# Identifying a crystal with a required mean nearest-neighbour distance among crystals that contain molybdenum

We sought, among 14 crystals that contain molybdenum, a crystal with a mean nearest-neighbour distance of 2.155 Å, within 0.030 Å. The mean nearest-neighbour distance was calculated for one candidate at a time with MACE-MPA-0 in MACE 0.3.16. For all candidates, the mean atomic mass is available beforehand, as listed below.

\begin{tabular}{lr}
\hline
candidate & mean atomic mass (u) \\
\hline
PtRhMo2 (P3m1) & 122.47 \\
CoMo7 (Cmmm) & 91.32 \\
Mn3MoGe4 (R3) & 68.91 \\
TaVMo (P3m1) & 109.28 \\
ZrMoCS (P-6m2) & 57.81 \\
MoSi7C8 (R3m) & 24.29 \\
ZrHf2MoO8 (P-42m) & 56.01 \\
NbCo2MoSi2 (Pmn2\_1) & 60.48 \\
Li3ScMo2As2O14 (P-1) & 28.70 \\
TiMoCS (P-6m2) & 46.97 \\
MoSn (P6\_3mc) & 107.33 \\
TiCo6Mo (P-6m2) & 62.18 \\
AgMo (R-3m) & 101.91 \\
ZrIr2MoSi2 (Pmc2\_1) & 104.63 \\
\hline
\end{tabular}

Among crystals that contain molybdenum, a higher mean atomic mass has in earlier results mostly gone with a larger mean nearest-neighbour distance. The selection of candidates was guided accordingly.

The calculation for ZrHf2MoO8, the first candidate, gives 2.061 Å. Being below the target, this result points to a higher mean atomic mass. Mn3MoGe4, with 68.91 u, was therefore calculated next and gives 2.454 Å. The last two results, connected by a straight line, point to a mean atomic mass of around 59.10 u. Of those remaining, ZrMoCS lies nearest at 57.81 u and yields 2.304 Å. After three runs, the search was stopped without a match. On the basis of the results obtained and the rule used to guide the search, the crystal sought should have a mean atomic mass between 56.01 u and 57.81 u, but none of the untried candidates falls within this range. The closest value found was that of ZrHf2MoO8, at 2.061 Å.